### Worked exercise: screening crystals that contain vanadium for a given Fermi velocity

Using WC in Quantum ESPRESSO 7.5, we calculated the Fermi velocity of one candidate at a time, looking among 9 crystals that contain vanadium for a value of 2.07 ×10⁵ m/s within 0.10 ×10⁵ m/s. From earlier calculations, the volume per atom was available for all candidates, as shown here.

| candidate | structure | volume per atom (Å³) |
|---|---|---|
| VO | rock salt | 8.837 |
| VMoN2 | P-3m1 | 9.162 |
| TaVC2 | P4/mmm | 10.065 |
| VN | rock salt | 8.508 |
| VC | rock salt | 8.775 |
| HfV | WC type | 17.966 |
| VRuSi | half-Heusler | 15.165 |
| VPtSi | half-Heusler | 15.993 |
| TaVCN | P-6m2 | 11.543 |

The choice was guided by earlier results for crystals that contain vanadium: among them, a larger volume per atom mostly came with a lower Fermi velocity. The search started with VC. Its Fermi velocity was 4.78 ×10⁵ m/s. Since the last result was too high, a candidate with a larger volume per atom was taken. For VPtSi (15.993 Å³), 1.66 ×10⁵ m/s was obtained. From the last two results, a linear estimate gave a volume per atom of about 15.044 Å³. Of those not yet calculated, VRuSi was nearest at 15.165 Å³. It gave 2.29 ×10⁵ m/s. After three runs, the search was stopped. The results gathered and the guiding rule placed the volume per atom of the wanted crystal between 15.165 Å³ and 15.993 Å³, but no remaining candidate had a value there. Of the crystals computed, VRuSi came closest, with 2.29 ×10⁵ m/s.